Which pressure gives HfI2F2 (Cmmm) the wanted effective hole mass

This section looks for the pressure at which the effective hole mass of HfI2F2 (Cmmm) is 0.61 mₑ, within 0.01 mₑ. All runs use LDA in GPAW. All calculations start from structures relaxed with PBE+D3(BJ). The accessible settings are limited to 0, 0.5, 1 and 1.5 GPa, and no intermediate values can be run.

The search starts at 1 GPa, which gives 0.64 mₑ. Too high so far. With only one run the direction is unknown, so 0 GPa is tried next and gives 0.73 mₑ. Using a straight line through the last two runs, the estimate is about 1.33 GPa. The nearest setting, 1.5 GPa, yields 0.61 mₑ. This meets the target of 0.61 mₑ within the tolerance, and no further runs are needed after three runs.

For reference, the complete set of runs is collected here in the order they were made.

| pressure (GPa) | hole mass (mₑ) |
|---|---|
| 1 | 0.64 |
| 0 | 0.73 |
| 1.5 | 0.61 |